The minimum direct gap of BP (zinc blende) is to be brought to 3.09 eV, within 0.02 eV, by varying the strain along [111] under uniaxial stress. Each run is a GFN1-xTB calculation in tblite 0.8.0. The accessible settings are limited to -3, -2, -1 and 0 %.

A first run at -2 % yields 3.02 eV.

Too low. With one run the direction is unknown, so a second run is made at -3 %. It gives 2.87 eV.

The step went in the wrong direction. A run on the other side, at 0 %, yields 3.18 eV.

By a straight line through the last two points, the target lies at about -0.9 %. -1 % is nearest and gives 3.10 eV.

This matches the target of 3.09 eV within the tolerance, so the search ends after four runs.